This entry searches 10 crystals with the rock-salt structure that contain selenium for one whose elastic constant C12 is 53.16 GPa to within 1.00 GPa. Candidates are calculated one after another with PBEsol, using GPAW. Values of the volume per atom from earlier calculations are available for all candidates and are shown below.

```
candidate  volume per atom (Å³)
LuSe                      21.40
MgSe                      20.21
PdSe                      17.60
ScSe                      19.59
YSe                       22.96
LaSe                      27.31
HgSe                      22.90
ZnSe                      18.27
CdSe                      22.19
CuSe                      16.14
```

The choice is guided by earlier results for crystals with the rock-salt structure that contain selenium, in which the elastic constant C12 mostly falls as the volume per atom rises.

The calculation for LuSe, the first candidate, yields an elastic constant C12 of 20.91 GPa.

The value is too low, which points to a smaller volume per atom. The next choice, CuSe at 16.14 Å³, yields 58.11 GPa.

A straight line through the last two results puts the target at a volume per atom of about 16.84 Å³. Of the candidates left, PdSe comes nearest, at 17.60 Å³, and gives 69.31 GPa.

Contrary to the rule of thumb, PdSe took the result further from the target, which shows that the volume per atom does not decide the matter alone. The search goes on. As the result is too high, the search moves to a larger volume per atom and takes MgSe (20.21 Å³), which comes out at 33.93 GPa.

By a linear estimate from the last two results, the target corresponds to a volume per atom near 18.79 Å³. The closest remaining candidate is ZnSe (18.27 Å³), which yields 54.16 GPa.

The result lies within the allowed deviation from the target, and this crystal ends the search.